# A target band gap among crystals of space group Imm2

Among 8 crystals of space group Imm2, we look for a band gap of 1.4 eV, within 0.1 eV. Calculations with LDA in CP2K handle one candidate at a time. These calculations start from structures relaxed with r2SCAN. For every candidate, the mean atomic mass is already known:

\begin{tabular}{lr}
\hline
candidate & mean atomic mass (u) \\
\hline
MgAl2Ga2CdO8 & 33 \\
KLaAs & 84 \\
Al2Ga2InP5 & 46 \\
AlGaCu2O4 & 36 \\
SiSn & 73 \\
MgZn3CdSe5 & 73 \\
RbLaAs & 100 \\
CsLaAs & 116 \\
\hline
\end{tabular}

Past calculations on crystals of space group Imm2 point to a trend. A higher mean atomic mass mostly comes with a smaller band gap. This guides the choice of candidates.

The first calculation is for KLaAs. It yields 0.0 eV. That is too low, so the next candidate should have a lower mean atomic mass. The choice is Al2Ga2InP5, whose mean atomic mass is 46 u. It gives 1.3 eV. That result is close enough to the target of 1.4 eV. The search ends with this crystal.